## Search among films that contain lanthanum for a given density of states near the Fermi level

This search looked for a crystal among 11 films that contain lanthanum whose density of states near the Fermi level came to 0.330 states/eV per atom within 0.030 states/eV per atom, calculating each candidate in turn with PBE in VASP 6.6.1. Before the search, the mean nearest-neighbour distance of each candidate was known from earlier calculations. The values were these.

\begin{tabular}{lrrr}
\hline
candidate & crystal structure & film & mean nearest-neighbour distance (Å) \\
\hline
LaAu2Sn(110) & Heusler & 5.1 Å & 3.021 \\
LaGa2Bi3(001) & – & 10 Å, Ga at the surface & 3.174 \\
LaZnNi(10-10) & P-62m & 12.6 Å & 2.709 \\
LaPt2SiGe(100) & P4/nmm & 8.7 Å & 2.597 \\
LaB6(110) & Pm-3m & 8.8 Å & 1.871 \\
LaSi(100) & Cmcm & 9.2 Å & 2.757 \\
LaSb(001) & – & 13 Å, La at the surface & 3.231 \\
LaNiC2(010) & Amm2 & 9.1 Å & 1.834 \\
La3Sn(111) & Cu3Au type & 5.8 Å & 3.324 \\
La9InSn2(111) & – & 9 Å, Sn at the surface & 3.432 \\
LaPtGe(110) & I4\_1md & 4.6 Å & 2.592 \\
\hline
\end{tabular}

For films that contain lanthanum, earlier results showed that the density of states near the Fermi level was mostly higher where the mean nearest-neighbour distance was larger. The search made use of this. First, La9InSn2(111) was calculated, giving 1.330 states/eV per atom. This was too high, so a crystal with a smaller mean nearest-neighbour distance came next: LaB6(110), with 1.871 Å. It gave 0.310 states/eV per atom. This was the crystal that had been looked for, and the search ended.